Search over 9 crystals of space group Imm2 for a density of 5.390 g/cm³ within 0.200 g/cm³. Method: PBE in GPAW 26.7.0, one candidate per run. Each candidate's mean atomic mass is known beforehand and given below.

| candidate | mean atomic mass (u) |
|---|---|
| Al2InAsP2 | 50.9 |
| ScZr3Si4 | 53.9 |
| TaNb5P6 | 69.3 |
| BaSrCuO3 | 56.1 |
| ZnHg2Te3 | 141.6 |
| RbK3Te4Se | 88.0 |
| NbVAsP | 62.4 |
| Si3Ge | 39.2 |
| NaLiC2 | 13.5 |

Guide: for crystals of space group Imm2, earlier results show a higher density mostly where the mean atomic mass is higher.

1. The first candidate is TaNb5P6, with a density of 7.209 g/cm³.
2. Too high. Next is Si3Ge, whose mean atomic mass is lower (39.2 u). Result: 3.064 g/cm³.
3. Linear estimate from the last two results: mean atomic mass about 56.1 u. Closest remaining: BaSrCuO3 at 56.1 u, result 5.689 g/cm³.
4. A linear estimate places the target near a mean atomic mass of 54.2 u. Of the remaining candidates, ScZr3Si4 (53.9 u) is closest and yields 5.040 g/cm³.

After four runs, the search ends without a match for 5.390 g/cm³. By the results and the guiding rule, the mean atomic mass should fall between 53.9 u and 56.1 u. No untried candidate has a mean atomic mass there. The nearest result was that of BaSrCuO3, at 5.689 g/cm³.